**Reaching a chosen electron affinity in SiGe (zinc blende) by adjusting the thickness of a hydrogen-capped film with (110) faces**

We determine the thickness of a hydrogen-capped film with (110) faces at which the electron affinity of SiGe (zinc blende) reaches 3.63 eV within 0.03 eV, using PBEsol calculations in VASP. We considered exclusively the values 3.9, 7.8, 11.8 and 15.7 Å.

Starting from 3.9 Å, the result is 2.89 eV. Starting from the outermost setting produced a result that was too low. This leaves one side of the range, and 7.8 Å is tried next, giving 3.41 eV. The last step went the right way but not far enough, so 11.8 Å is next. It gives 3.56 eV. Since the previous step did not go far enough, 15.7 Å is tried and returns 3.63 eV. The result agrees with the target of 3.63 eV within the tolerance, and the search is complete.